The goal is to find the strain along [0001] under uniaxial stress that brings the uniaxial stress of CrIn2O6 (P-31m) to 5.895 GPa, with a tolerance of 0.600 GPa. Each run is a PBEsol calculation in VASP 6.6.1. The available runs cover -3, -1.5, +1.5 and +3 %, and no other settings.

The first run, at −1.5 %, gives −2.895 GPa. So far the value is too low. Since more stretching needs more tensile stress, the next run uses +3 %, which gives 5.701 GPa. We are within the tolerance now, so the search stops here after two runs.